Search among 15 crystals of space group Cmcm that contain tellurium for a formation energy of −0.30 eV/atom, tolerance 0.07 eV/atom. Each candidate run separately with PBEsol in GPAW 26.7.0. Each candidate's mean atomic mass is already available. Here it is.

```
candidate	mean atomic mass (u)
Na2LiTe3	72.62
BaTe2O6	54.28
MgTeO4	35.98
SrZnTeO	74.15
SrCuTeO	73.69
SrTe2O6	48.76
PbTe	167.40
Rh3Te2	112.79
SrCoTeO	72.54
MnTe	91.27
VTe	89.27
K2TeOF4	37.22
SrNiTeO	72.48
Zr3Te2Se	101.31
AgAuTe	144.15
```

Earlier results on crystals of space group Cmcm that contain tellurium: mean atomic mass and formation energy mostly rise together. A higher mean atomic mass usually means a higher formation energy. This guides which candidate to try.

First calculation, SrZnTeO: −1.37 eV/atom. Too low a result points to a higher mean atomic mass, and AgAuTe, at 144.15 u, is calculated next, yielding 0.06 eV/atom. From the last two results, a straight line points to a mean atomic mass of about 126.53 u. Ran Rh3Te2 (112.79 u): −0.28 eV/atom. This is the one. We stop here.